12 crystals of four elements are candidates. Goal: refractive index 1.79 within 0.04. The refractive index of each is computed in turn with LDA in Quantum ESPRESSO.

Band gap from earlier calculations, by candidate:

```
candidate	band gap (eV)
K2TaNbO6 (Fm-3m)	1.80
Sc2AlInN4 (P2/m)	1.31
SrCaBrN (P2/m)	1.81
Cs2NaYF6 (Fm-3m)	7.40
Sc2Al3GaN6 (P3m1)	0.95
SrLi2GeS4 (I-42m)	1.85
BaCaCl2F2 (P4mm)	4.72
YScGaN3 (Imm2)	0.83
BaSrTi2O6 (Fm-3m)	1.82
Al3GaIn2N6 (P3m1)	1.82
Be3CdSe3S (R3m)	2.48
Sr2ZrTiO6 (Fm-3m)	2.46
```

Guide for the choice: in earlier results on crystals of four elements, those with a larger band gap mostly had a lower refractive index.

The first candidate is Al3GaIn2N6, with a refractive index of 2.64. Above target. BaCaCl2F2, whose band gap is larger at 4.72 eV, gives 1.80. With a target of 1.79, this crystal meets the criterion, and no further crystals are needed.